### A search of crystals of four elements by transverse speed of sound

Among 12 crystals of four elements, I searched for one with a transverse speed of sound of 1.55 km/s, within 0.08 km/s. The calculations used SevenNet-0 in SevenNet, one candidate per run. The mean nearest-neighbour distance of every candidate is already known from earlier calculations. I have listed them below.

| candidate | structure | mean nearest-neighbour distance (Å) |
|---|---|---|
| LiCoIrSi | R-3m | 2.410 |
| Si4GeSnO12 | C2 | 1.656 |
| MgZnSn4O10 | Amm2 | 2.043 |
| Ti4Ru2CN | P-3m1 | 2.258 |
| CaZn2CdO4 | Pm | 2.060 |
| Al6Sb2AsP3 | Pm | 2.430 |
| Cd4TeSeS2 | P1 | 2.625 |
| Si2Ge3SnN8 | Pm | 1.810 |
| GdY3Al4O12 | Pm | 1.994 |
| GeSnSeS3 | Ima2 | 2.499 |
| Ba2ScTaO6 | Amm2 | 2.169 |
| HfSi2GeO8 | Immm | 1.842 |

Earlier results tell us something about crystals of four elements. When the mean nearest-neighbour distance is larger, the transverse speed of sound is mostly lower. I relied on that. Si2Ge3SnN8 came first. Its transverse speed of sound is 3.74 km/s. Too high, so I picked Cd4TeSeS2, whose mean nearest-neighbour distance is larger at 2.625 Å. Its result is 1.52 km/s. This is the one. The search among the crystals stops here.